### Finding the biaxial strain in the (0001) plane that gives ScFeBi2O6 (R3) a target in-plane stress

At which biaxial strain in the (0001) plane does the in-plane stress of ScFeBi2O6 (R3) reach -6.4 GPa, within 0.6 GPa? You answer this with PBEsol+U calculations in SIESTA. You can run the calculation only at -2, -1, +1 and +2 %.

Run one uses -1 % and returns -3.2 GPa. So far the result is too high. We know that more stretching needs more tensile stress. This tells us which side to search, and the next run uses -2 %, which gives -6.5 GPa. With this result the search is complete.